## Matching a wanted maximum zone-centre phonon frequency without LO shift among crystals of three elements

My aim was a crystal with a maximum zone-centre phonon frequency without LO shift of 305.9 cm⁻¹, within 20.0 cm⁻¹, chosen from 9 crystals of three elements. I calculated each candidate's maximum zone-centre phonon frequency without LO shift in turn with PBE+D3(BJ) in Quantum ESPRESSO 7.5. For every candidate, the mean atomic mass is already known:

```
candidate	mean atomic mass (u)
Na5PH2 (P4/mmm)	18.5
MgB2Cl8 (P-3m1)	30.0
MgIBr (P3m1)	77.0
GePbAs2 (R3m)	107.4
ZnCdCl4 (P2/m)	53.3
Rb5PH2 (P4/mmm)	57.5
Cd2AsBr (P3m1)	94.9
Sn2I3Br (P3m1)	116.3
NaHO (P2_1/m)	13.3
```

To pick the next candidate, I leaned on a pattern seen in earlier results for crystals of three elements: where the mean atomic mass is higher, the maximum zone-centre phonon frequency without LO shift is mostly lower.

1. I began with Cd2AsBr and got 196.2 cm⁻¹.
2. Falling short of the target, I turned to a crystal with a lower mean atomic mass, MgIBr at 77.0 u. It gives 280.0 cm⁻¹.
3. The value is too low, so the next candidate has a lower mean atomic mass: Rb5PH2, at 57.5 u, giving 644.6 cm⁻¹.

So the trail goes cold. The rule behind my search, read together with the values already in hand, points to a mean atomic mass somewhere from 57.5 u to 77.0 u. None of the untried crystals has one there. Of everything I computed, MgIBr came nearest, with 280.0 cm⁻¹.